To find a crystal with a band gap of 1.85 eV, within 0.04 eV, among 11 crystals that contain sulfur, the candidates are calculated successively with HSE06@PBE in GPAW. Relaxation of the crystal structures was carried out in advance with PBE+D3(BJ).

The following table lists the candidates together with their known mean atomic mass.

\begin{tabular}{lrr}
\hline
candidate & structure & mean atomic mass (u) \\
\hline
Bi4Sb4Te6Se3S3 & Pm & 121.1 \\
W2Mo2TeSe6S & P3m1 & 99.4 \\
SnS2 & P4\_2/nmc & 60.9 \\
P2S3 & P2\_1/c & 31.6 \\
Hf2PS2Cl & Pm & 81.3 \\
Mo4Se3S5 & Cm & 65.1 \\
Sb8SeS11 & Pm & 70.3 \\
HfSeS & P6\_3mc & 96.5 \\
Ga3InSe2S2 & Pm & 68.3 \\
ZrSnSe3S & Cm & 79.8 \\
Hg3SeS2 & C2 & 124.1 \\
\hline
\end{tabular}

In earlier results for crystals that contain sulfur, the mean atomic mass and the band gap mostly move in opposite directions, those with a higher mean atomic mass having a smaller band gap. This serves as a guide to the choice.

1. The search begins with HfSeS, whose band gap is calculated to be 1.35 eV.
2. This result is too low, so a crystal with a lower mean atomic mass is taken next: Ga3InSe2S2, with a mean atomic mass of 68.3 u. It gives 1.71 eV.
3. A straight line through the preceding two results meets the target at a mean atomic mass of approximately 57.3 u. The candidate closest to this is SnS2, with 60.9 u, and it yields 1.83 eV.

This crystal thus satisfies the criterion, and the search ends here.